## Finding the pressure that gives Ge (diamond) a target density

The question is at which pressure the density of Ge (diamond) reaches 5.33 g/cm³, within 0.01 g/cm³. I answered it with r2SCAN calculations in GPAW. My runs are limited to 0, 0.5, 1 and 2 GPa, with nothing in between.

First I tried 0 GPa. That gives 5.26 g/cm³. The result so far is too low, and pressure raises the density. That points to 1 GPa, and the run there gave 5.33 g/cm³. That meets the target within the tolerance, after two runs.